Out of 10 crystals that contain carbon, which one has a bulk modulus of 84.74 GPa, to within 7.00 GPa? I calculated the candidates one by one with PBE in the unnamed plane-wave code.

The formation energy values below come from earlier calculations, one for each candidate.

| candidate | formation energy (eV/atom) |
|---|---|
| LiNi3C (Pm-3m) | -0.090 |
| Si4GeC5 (P3m1) | -0.128 |
| Ta4SiC3 (Pm-3m) | -0.134 |
| Ge5C7 (P3m1) | 0.755 |
| Zr4CN3 (Pm-3m) | -1.561 |
| Si2Ge2SnC (P3m1) | 0.553 |
| Ti2CN (P4/mmm) | -1.342 |
| CaNi3C (Pm-3m) | -0.048 |
| LiMgC12 (P6/mmm) | 0.012 |
| Ge3C (Cm) | 0.462 |

In crystals that contain carbon, the formation energy and bulk modulus have tended to move in opposite directions in earlier results: a higher formation energy mostly means a lower bulk modulus. That guides the search.

1. For the first calculation I took LiMgC12. The result is 158.92 GPa.
2. This is too high. Going to a higher formation energy leads to Si2Ge2SnC, at 0.553 eV/atom, which gives 65.74 GPa.
3. The linear estimate from the last two results is a formation energy of roughly 0.443 eV/atom. Ge3C, with 0.462 eV/atom, is the closest of those left, and its result is 81.95 GPa.

So Ge3C is the answer, with 81.95 GPa. In total this needed three runs.